# Finding the pressure that gives WSiGe (I4mm) a chosen density

Goal: a density of 11.737 g/cm³ for WSiGe (I4mm), within 0.030 g/cm³, by choosing the pressure. Method: PBEsol, run in the unnamed code. Only the settings 0, 3, 6 and 12 GPa are open to us.

The first run, at 0 GPa, gives 11.152 g/cm³. At this point the value is too low. A known fact helps here: pressure raises the density. It points the search toward 6 GPa. The value for 6 GPa is 11.455 g/cm³. By a linear estimate, the target lies at about 11.6 GPa. The nearest setting available is 12 GPa, which yields 11.734 g/cm³. This meets the target within the tolerance. The search took three runs.